The question is which of 8 crystals of space group P2/m that contain sulfur has a shear modulus of 24.7 GPa, within 0.3 GPa. We calculate the shear modulus one candidate at a time with PET-MAD-S 1.6+D3(BJ) in UPET. Earlier calculations give the following formation energy for each candidate.

| candidate | formation energy (eV/atom) |
|---|---|
| Sb2TeSeS | -0.20 |
| Zr3HfSn4S16 | -1.21 |
| PtSnS4 | -0.57 |
| BiSbTeS2 | -0.28 |
| ZrPtS4 | -1.11 |
| ScAg2AsS4 | -0.82 |
| GeSnS4 | -0.46 |
| ScAg2BiS4 | -0.93 |

Earlier results for crystals of space group P2/m that contain sulfur show that a higher formation energy mostly goes with a lower shear modulus. We use that to guide the choice.

Our first run is on ScAg2AsS4, which gives 22.4 GPa. Below target, so on to ZrPtS4, where the formation energy is lower (-1.11 eV/atom). It gives 24.5 GPa. This is the crystal we were looking for, so the search stops after two runs.